# Setting the share of Ru replaced by Rh to reach a wanted density for AlRu (CsCl type)

We want the share of Ru replaced by Rh that brings the density of AlRu (CsCl type) to 8.23 g/cm³, with a tolerance of 0.01 g/cm³. To find it, we run calculations with PET-OMAD-S in UPET at several settings. For this exercise, a calculation can be done at 0, 33.3, 66.7 and 100 %, but not in between or beyond these values.

The first run, at 33.3 %, gives 8.16 g/cm³.

The result falls short, and we do not yet know which way to move. Trying 66.7 % gives 8.21 g/cm³.

The last step went the right way but not far enough, so we go further to 100 %. This gives 8.24 g/cm³.

This meets the target of 8.23 g/cm³ within the tolerance, which took three runs in all.